Among 12 crystals that contain titanium, one is sought whose density equals 8.505 g/cm³ to within 0.200 g/cm³. Calculations with PBEsol in VASP 6.6.1 are made for a single candidate at a time.

Each candidate's mean atomic mass is known beforehand and is given in the table below.

```
candidate            mean atomic mass (u)
MgTi2ZnO6 (C2/c)                       28
HfTi5Cr2N8 (I4/mmm)                    40
Ba2TiPbO6 (P4/mmm)                     63
La2ScTiO6 (R-3)                        47
HfTiTa2O8 (Cmm2)                       60
Ti3Hg (Cu3Au type)                     86
Mg2TiMnO6 (P4/mmm)                     25
Ti2CO (R-3m)                           31
Ti2SO3 (Amm2)                          29
YTi3N4 (Pm-3m)                         36
Sr4MgTi3O10 (Cm)                       38
LiTi2 (P6_3/mmc)                       34
```

Among crystals that contain titanium, a higher mean atomic mass has mostly gone with a higher density in earlier results. This trend is used to choose which candidate to try.

First to be calculated is La2ScTiO6, with a density of 6.168 g/cm³.

The result lies below the target. The next choice, Ba2TiPbO6, has a higher mean atomic mass of 63 u and gives 7.359 g/cm³.

Since the result is below the target, Ti3Hg is chosen next for its higher mean atomic mass of 86 u. Its result is 8.431 g/cm³.

This is the crystal that was sought, and the search ends here.